Screening crystals that contain germanium for a chosen minimum direct gap

We are looking for a minimum direct gap of 3.07 eV, within 0.10 eV, among 15 crystals that contain germanium. The minimum direct gap is calculated for one crystal at a time, with MS2 in VASP. Before these calculations, the crystal structures had been relaxed with PBEsol.

To guide the choice, we use the mean atomic mass, which is known for all candidates:

| candidate | structure | mean atomic mass (u) |
|---|---|---|
| Na2Ge2Br3Cl3 | P-4m2 | 53.73 |
| MgGeN2 | P3m1 | 31.24 |
| GeO2 | rutile | 34.88 |
| HfSi2GeO8 | I-4m2 | 36.27 |
| MgGeN2 | Pna2_1 | 31.24 |
| GeSnO4 | Cmmm | 42.56 |
| Fe4Si3Ge | R3 | 47.53 |
| SiGeO4 | P2 | 27.45 |
| Ge2SiN4 | Cc | 32.77 |
| Ge3N4 | I-43d | 39.13 |
| Rb2Ge2Br3Cl3 | P-4m2 | 66.23 |
| Si2GeN4 | Pm | 26.40 |
| Hf3GeO8 | C2/m | 61.34 |
| Si3Ge2Sn | Imm2 | 58.04 |
| Sr2Ca2SiGe | Pmn2_1 | 59.35 |

This trend holds for crystals that contain germanium in earlier results: a higher mean atomic mass mostly comes with a smaller minimum direct gap. It helps us decide which candidate to try.

As a first try we take HfSi2GeO8. The calculated minimum direct gap is 1.92 eV. Being below the target, the result points to a lower mean atomic mass. For Si2GeN4 (mean atomic mass 26.40 u), the calculation gave 4.04 eV. Since the result exceeds the target, the next candidate has a higher mean atomic mass. This is GeO2 (34.88 u), which gives 1.93 eV. This is too low, so a crystal with a lower mean atomic mass is chosen next: SiGeO4, with a mean atomic mass of 27.45 u. It gives 4.52 eV. That's above the target. Next is Ge2SiN4, whose mean atomic mass is higher at 32.77 u, and it gives 3.04 eV. This crystal meets the target, and we have found it after five runs.